### Ga3Tl3TeSe5 (Cm): setting the lattice parameter c by changing the share of Ga replaced by Al

This search looks for the share of Ga replaced by Al at which the lattice parameter c of Ga3Tl3TeSe5 (Cm) comes to 9.551 Å, within 0.003 Å. Each run uses r2SCAN+D3(BJ) in the unnamed plane-wave code. Only the values 0, 33.3, 66.7 and 100 % can be sampled in the calculations.

The search begins at 66.7 %, which gives 9.597 Å. The value is too high. With one run, the direction is not yet known. A second run at 33.3 % gives 9.570 Å.

A linear estimate from the last two runs puts the target near 10 %. The closest setting is 0 %. It gives 9.552 Å. This value is close enough to the target. The search is complete after three runs.